The question to be answered is at which strain along [010] under uniaxial stress the volume per atom of Zn4Te3S (Cm) reaches 26.27 Å³, within 0.01 Å³. It is answered by calculations with Stillinger-Weber in LAMMPS 22 Jul 2025. Calculations can be carried out at the following settings only: 0, +1, +2 and +3 %.

The first run, at 0 %, gives 26.09 Å³.
It is known that stretching a crystal usually gives it more volume. With the current value too low, the setting is therefore moved to +1 %, and 26.18 Å³ is obtained.
A straight-line estimate from the last two runs gives approximately +2.0 %. The nearest possible setting, +2 %, is taken, and a value of 26.27 Å³ results.
The result agrees with the target within the tolerance, so the search is stopped after three runs.

A summary of all runs is given in the following table, arranged in the order in which they were made.

```
strain (%)  volume per atom (Å³)
0                          26.09
1                          26.18
2                          26.27
```